In this exercise, the pressure is varied until the mean nearest-neighbour distance of In3Au3Sb2N2 (P4mm) lies within 0.0006 Å of 2.3759 Å. The mean nearest-neighbour distance is calculated with PBEsol in VASP 6.6.1. For this exercise, the available settings are limited to 0, 0.5, 1 and 2 GPa.

We start at 1 GPa and obtain 2.3748 Å.

So far the result is too low, and it is known that pressure usually brings the atoms closer together. The search therefore continues with 0.5 GPa and obtains 2.3778 Å. Between the neighbouring settings 0.5 GPa and 1 GPa, the results bracket 2.3759 Å, yet both miss the tolerance. Of the two, 1 GPa comes closest with 2.3748 Å. Interpolating linearly, the target would be reached near 0.82 GPa.